Calculations with rSCAN in VASP 6.6.1, made for one candidate at a time, are used to identify which of 12 crystals that contain tin has a mean nearest-neighbour distance of 2.757 Å, within 0.050 Å. Known values of the mean atomic mass for all candidates appear in the table below.

\begin{tabular}{lrr}
\hline
candidate & structure & mean atomic mass (u) \\
\hline
SnSiO4 & P2\_1 & 35 \\
ZrSnSe2S2 & P-4 & 72 \\
In3Ag2Sn & C2/m & 113 \\
Pd3Sn & Cu3Au type & 109 \\
GeSn & Imm2 & 96 \\
SnPb3Se4 & P4/mmm & 132 \\
Si5Sn & Cmc2\_1 & 43 \\
GeSn & rock salt & 96 \\
CaSnB2O6 & R-3 & 28 \\
Ge3Sn & P3m1 & 84 \\
In2NiSn & P3m1 & 102 \\
HgSnTeSe & Pmm2 & 131 \\
\hline
\end{tabular}

Guided by earlier results for crystals that contain tin, in which a higher mean atomic mass mostly came with a larger mean nearest-neighbour distance, the search picks its candidates accordingly. First in line is Pd3Sn. Its calculated mean nearest-neighbour distance is 2.832 Å. A lower mean atomic mass is needed after this high result, and In2NiSn, at 102 u, is calculated next, giving 2.750 Å. With this value inside the tolerance, the search is complete after two runs.